# Screening crystals of space group Pm by effective electron mass

Which of 13 crystals of space group Pm has an effective electron mass of 0.47 mₑ, within 0.01 mₑ? We calculated the effective electron mass one candidate at a time with PBE in GPAW 26.7.0. All structures were relaxed with PBEsol before these calculations. The band gap of every candidate is available from earlier calculations and is collected here.

| candidate | band gap (eV) |
|---|---|
| AlGa2BN4 | 2.60 |
| Cd4TeSeS2 | 0.32 |
| ZrZnAl2N4 | 2.47 |
| MgZn2CdS4 | 2.05 |
| Cd2SeS | 0.81 |
| ZnBe3SeO3 | 0.43 |
| YAlIn2N4 | 0.76 |
| ZnAl2SiN4 | 2.47 |
| Si2GeSnO8 | 2.37 |
| ZrSi5N8 | 2.67 |
| Zn6Be2TeSeS6 | 1.03 |
| MgSc2In2CdO8 | 1.70 |
| MgSc2Al2CdO8 | 2.96 |

Among crystals of space group Pm, a larger band gap has mostly gone with a larger effective electron mass in earlier results, and this guides which candidate to try.

A first calculation for Cd2SeS yields an effective electron mass of 0.09 mₑ. This is too low, so we turned to a crystal with a larger band gap: MgZn2CdS4, whose band gap is 2.05 eV, gives 0.19 mₑ. The result is under the target, so the next choice was MgSc2Al2CdO8, with its larger band gap of 2.96 eV. It gives 0.46 mₑ. The target, 0.47 mₑ, is thus matched within the tolerance, and the search ends with this crystal after three runs.